Calculations with PW91 in GPAW 26.7.0 are used to identify which of 14 crystals of four elements reaches a degree of spin polarisation near the Fermi level of 72 %, within 4 %, by taking the candidates one at a time. It should be kept in mind that the geometries come from a prior relaxation with PBEsol.

Below, the candidates are listed together with their mean atomic mass, which is already known.

```
candidate    structure  mean atomic mass (u)
MnZnCd2O4         P3m1                 51.14
RuSnPb2O6         I4/m                 73.02
Pt2Re2SnSb         R3m                167.18
Co6GeSnC2       P4/mmm                 56.90
VMnB2O6            R-3                 22.35
SrZrFe2O6          R32                 38.65
NbMn2FeO6           R3                 35.46
AlRuBi2O6        Fm-3m                 64.20
Hf3Co3SiGe2      P-62m                 98.40
Ba2CoWO6         Fm-3m                 61.34
Co2Ni3PdRu2       Pmm2                 75.31
CrFeIr4Ge2        R-3m                127.75
TaCo4Ir2W         Amm2                123.12
VAlSe2O2          Cmmm                 44.64
```

Among crystals of four elements, a higher mean atomic mass has mostly gone together with a lower degree of spin polarisation near the Fermi level in earlier results, and the search uses this to decide which candidate to try. Our first calculation is for MnZnCd2O4, and it returns a degree of spin polarisation near the Fermi level of 58 %. That result is too low, so a crystal with a lower mean atomic mass comes next: NbMn2FeO6, whose mean atomic mass is 35.46 u. It gives 78 %. Drawing a straight line through the two latest results, we expect the target near a mean atomic mass of 40.16 u. The closest remaining candidate is SrZrFe2O6 (38.65 u), which yields 75 %. This crystal is therefore the one the search was looking for.